At what pressure does the band gap of CsAu (CsCl type) reach 2.805 eV, within 0.030 eV? We answer this with calculations using GLLB-SC in GPAW. A relaxation with r2SCAN preceded these calculations and provided the crystal structures. Only the following settings are available for runs: 0, 1, 2 and 4 GPa.

The run at 0 GPa comes first and gives 3.033 eV.
The result at the extreme setting exceeds the target, which leaves settings on a single side. Of these, 2 GPa is the next to run, and it returns 2.634 eV.
A straight line through the last two runs reaches the target at about 1.1 GPa. The nearest available setting is 1 GPa, which gives 2.807 eV.
Since this is within the tolerance, the search is finished after three runs.